At what share of Si replaced by Pb does the mean nearest-neighbour distance of Si3Ge3SnC (Amm2) come to 2.19 Å, within 0.02 Å? The runs below, done with r2SCAN in the unnamed plane-wave code, answer this. I should say that runs are possible at 0, 33.3, 66.7 and 100 % and at nothing in between.

The first setting tried was 66.7 %, and it gave 2.36 Å. That is too high, and from one run alone it isn't clear which way to go, so the second run was at 100 %. It gave 2.53 Å. A linear estimate from the last two runs gives about 33 %. The next run was therefore at 33.3 %, the nearest available setting, with a result of 2.24 Å. That is an improvement, but not yet enough, so the next setting was 0 %, further in the same direction. It gave 2.19 Å. That meets the target within the tolerance, so there was no need to go further. In all, the search used four runs.